**How to search crystals of three elements for a target minimum direct gap**

Which of these 12 crystals of three elements has a minimum direct gap of 2.2 eV, to within 0.2 eV? To find out, we calculate the minimum direct gap for one candidate at a time, using PBE in GPAW 26.7.0. The crystal structures used here were relaxed beforehand with a different method, PBEsol.

We already know the mean atomic mass of every candidate. It is shown in the table below.

| candidate | mean atomic mass (u) |
|---|---|
| BaPCl (I4mm) | 67.9 |
| LaYS3 (P3m1) | 64.8 |
| Zr3HfSe8 (P1) | 90.3 |
| Al2SbAs (F-43m) | 62.7 |
| CaSO4 (F-43m) | 22.7 |
| LiScS2 (P-6m2) | 29.0 |
| YAlN2 (P4/mmm) | 36.0 |
| GeSn3O8 (P2) | 46.4 |
| Ge2SnN4 (R3m) | 45.7 |
| LiNbO3 (C2/m) | 29.6 |
| Rb2Zr2O5 (P4/mmm) | 48.2 |
| ScAl3O6 (Cm) | 22.2 |

Among crystals of three elements, a higher mean atomic mass mostly goes together with a smaller minimum direct gap, as earlier results show. This gives us a useful hint for choosing the next candidate.

To begin, we calculate LiNbO3 and obtain a minimum direct gap of 3.7 eV.

To bring the value down, a crystal with a higher mean atomic mass is needed. Rb2Zr2O5, with a mean atomic mass of 48.2 u, gives 2.0 eV.

This falls within the tolerance, so the search is complete after two runs, and this crystal is our answer.